To find which of 11 crystals that contain germanium has a band gap of 4.452 eV within 0.080 eV, candidates are calculated one at a time with HSE06 in the unnamed code. For each candidate, the formation energy is already known from earlier calculations:

| candidate | formation energy (eV/atom) |
|---|---|
| HfMnIrGe (F-43m) | -0.2833 |
| Ti2SiGeO8 (I-4m2) | -2.5914 |
| Mn3Cd2Re3Ge4 (Cmmm) | 0.2179 |
| SrCuAuGe2 (I-4m2) | -0.4302 |
| ZnCu2GeTe3Se (P1) | -0.3459 |
| ZrTiSi3Ge (C2) | -0.5176 |
| FeAg2GeSe4 (Pmn2_1) | -0.3997 |
| V2Co4Si3Ge (Amm2) | -0.1779 |
| Sr6SiGeO2 (P4/mmm) | -1.3974 |
| Mg2GeSnS6 (R3) | -0.7648 |
| Lu2GeTe (I-42d) | -0.7133 |

Among crystals that contain germanium, a higher formation energy has mostly gone with a smaller band gap in earlier results, and the search uses this as a guide.

For the first candidate, HfMnIrGe, the result is 1.100 eV. Too low, so Ti2SiGeO8 is tried next, with a lower formation energy of -2.5914 eV/atom. Its result is 4.421 eV. This is the crystal the search was looking for, found after two runs.